## Tuning the volume per atom of GaCuSe2 (chalcopyrite) by isotropic strain

Task: find the isotropic strain at which GaCuSe2 (chalcopyrite) has a volume per atom of 19.0 Å³ (tolerance 0.1 Å³). Calculations are run with LDA in the unnamed code. No settings other than -3, -2.25, -1.5, -0.75 and 0 % can be run.

At 0 %, 20.8 Å³ is obtained. The value so far is too high. Since a stretched lattice has more volume per atom, the next setting was taken on the side this indicates: -1.5 %, which gave 19.9 Å³. The last two runs, joined by a straight line, put the target near -3.00 %. At -3 %, the nearest available setting, 19.0 Å³ is obtained. This is within the tolerance, and the search ends.